For Al2Pt (antifluorite), the density should reach 7.979 g/cm³, give or take 0.010 g/cm³. The setting varied is the biaxial strain in the (001) plane, and each run uses PBE in VASP 6.6.1. Runs are available only at the following settings: -2, -1, 0, +1 and +2 %.

Starting at 0 %, the calculation gives 7.874 g/cm³. At this point the value is too low. We know that stretching a crystal usually lowers its density. Following that, the next choice is -1 %, and the result is 7.932 g/cm³.

A linear estimate from the last two runs points to about -1.8 %. The run is made at -2 %, the nearest available setting, and yields 7.983 g/cm³. This is close enough to 7.979 g/cm³, so no further runs are needed.